For 12 films that contain indium, the question is which one has an ionisation energy of 5.36 eV within 0.03 eV. Runs use r2SCAN with GPAW 26.7.0, one crystal at a time.

Known band gap of the candidates, from earlier calculations:

| candidate | crystal structure | film | band gap (eV) |
|---|---|---|---|
| ScInN2(010) | Pmc2_1 | 18.3 Å | 1.49 |
| In5Sb3P2(100) | Imm2 | 6.6 Å | 0.61 |
| In3SbP2(010) | Imm2 | 12.9 Å | 0.76 |
| Ga2InSbAs2(11-20) | P3m1 | 4.3 Å | 1.70 |
| Al4InSb4P(100) | I-4 | 9.6 Å | 0.66 |
| InI(001) | Cmcm | 11.7 Å | 2.05 |
| In2O3(0001) | R-3c | 7.3 Å | 2.08 |
| AlIn2Sb3(010) | Imm2 | 6.8 Å | 0.48 |
| InTlTe2(101) | I4/mcm | 10.9 Å | 1.11 |
| In3SbAsP(010) | Imm2 | 6.6 Å | 0.43 |
| Ga2InSb3(010) | Imm2 | 6.7 Å | 0.20 |
| In3AsP2(010) | Imm2 | 12.6 Å | 1.14 |

Earlier results for films that contain indium show that those with a larger band gap mostly have a higher ionisation energy. This trend guides the choice of candidates, and it applies only to films that contain indium.

AlIn2Sb3(010) comes first and gives 4.90 eV. This is too low, so a crystal with a larger band gap is next: InTlTe2(101), with 1.11 eV. It gives 5.06 eV. Too low: the search moves to a larger band gap, choosing ScInN2(010) (1.49 eV). The result is 5.34 eV. The search stops here, since this crystal meets the target. Total: three runs.